For Mg2In2CdSiO8 (Cm), the biaxial strain in the (001) plane is adjusted until the calculated strain normal to the plane lies within 0.20 % of -1.93 %. All runs use r2SCAN in VASP. Calculations are available only at the following settings: -1.6, -0.8, +0.8 and +1.6 %.

A first calculation at -0.8 % returns 0.98 %. The setting +1.6 % is chosen next, since the value so far is too high and a crystal that is stretched in a plane usually gets thinner across it. The calculation at +1.6 % gives -1.84 %. The tolerance is met, and no further runs are needed. The search took two runs.